# Setting the transverse strain of Bi2Sb2Te3Se3 (R3m) through the strain along [1-100] under uniaxial stress

I looked for the strain along [1-100] under uniaxial stress at which the transverse strain of Bi2Sb2Te3Se3 (R3m) reaches 0.666 %, within 0.070 %, by calculating it with PBE+D3(BJ) in VASP 6.6.1. Only -2, -1, +1 and +2 % can be used as settings.

At +2 %, the first calculation yields -0.660 %.

At this point the result was too low. It is known that a crystal that is stretched in one direction usually shrinks across it, so the next run used +1 % and gave -0.327 %.

A linear estimate from the last two points gives about -2.0 %, so I chose the nearest available setting, -2 %. This yields 0.671 %.

That is close enough to the target of 0.666 %, and no further runs were needed.